### Finding the pressure that gives BaSrPt2O6 (P-6m2) a target volume per atom

At which pressure does the volume per atom of BaSrPt2O6 (P-6m2) reach 14.1 Å³, within 0.1 Å³? Calculations with PBEsol in VASP answer this. The available settings are 0, 2.5, 5 and 7.5 GPa, and no other values can be run.

A first run is made at 0 GPa, and it gives 14.5 Å³.

The value so far is too high. Since pressure lowers the volume per atom, the next setting to try is 5 GPa, which gives 13.8 Å³.

The linear estimate from the last two runs is about 2.9 GPa. The closest setting we can use is 2.5 GPa, and there the result is 14.1 Å³.

The search is therefore complete after three runs, with the result within the tolerance.